The aim here is to find the biaxial strain in the (001) plane for which CoNi2S4 (spinel) has an in-plane stress of -5.26 GPa, within 0.70 GPa, using r2SCAN calculations in the unnamed plane-wave code. Runs are limited to -2.4, -1.2, +1.2 and +2.4 %, and no intermediate settings are available.

Starting at +1.2 %, we obtain 2.88 GPa. So far the value is too high. It is known that more stretching needs more tensile stress. The search therefore moves to -1.2 %, which gives -3.30 GPa. Drawing a straight line through the two most recent points gives about -2.0 % for the target. The closest setting we can use is -2.4 %, and it yields -6.92 GPa. No setting meets the tolerance. The target of -5.26 GPa lies between the results for the neighbouring settings -2.4 % and -1.2 %, but neither is close enough. The closer of the two is -2.4 %, with -6.92 GPa, and a straight line between the two results reaches the target at about -1.8 %.